**The minimum direct gap of crystals of three elements and the search for a match**

Can one of 12 crystals of three elements reach a minimum direct gap of 0.683 eV? A match within 0.100 eV counts. We test candidates one after another with PBE+D3(BJ), run in VASP. A separate method, PBE, was used earlier to relax the crystal structures.

For each candidate, the table shows its known mean atomic mass.

```json
[
  {"candidate": "GeSn5N8", "structure": "Pm", "mean atomic mass (u)": 55.59},
  {"candidate": "Al3InO6", "structure": "R-3", "mean atomic mass (u)": 29.18},
  {"candidate": "InAlN2", "structure": "Pna2_1", "mean atomic mass (u)": 42.45},
  {"candidate": "InCuO2", "structure": "R-3m", "mean atomic mass (u)": 52.59},
  {"candidate": "SiGeO4", "structure": "P-42_1m", "mean atomic mass (u)": 27.45},
  {"candidate": "AlGa2As3", "structure": "P3m1", "mean atomic mass (u)": 65.20},
  {"candidate": "LiAgF2", "structure": "Pmn2_1", "mean atomic mass (u)": 38.20},
  {"candidate": "SiGeO4", "structure": "C222_1", "mean atomic mass (u)": 27.45},
  {"candidate": "AlAsO4", "structure": "P3_121", "mean atomic mass (u)": 27.65},
  {"candidate": "NaGaSe2", "structure": "I4/mcm", "mean atomic mass (u)": 62.66},
  {"candidate": "Si4SnC5", "structure": "I-4m2", "mean atomic mass (u)": 29.11},
  {"candidate": "GeSnO4", "structure": "P2_1/c", "mean atomic mass (u)": 42.56}
]
```

Among crystals of three elements, a higher mean atomic mass mostly goes with a smaller minimum direct gap, according to earlier results. The search uses this to pick the next candidate. First up is GeSn5N8, with a minimum direct gap of 0.162 eV. Too low. GeSnO4 has a lower mean atomic mass, namely 42.56 u, so it comes next. It gives 0.763 eV. That is close enough to 0.683 eV. The search among the crystals ends here.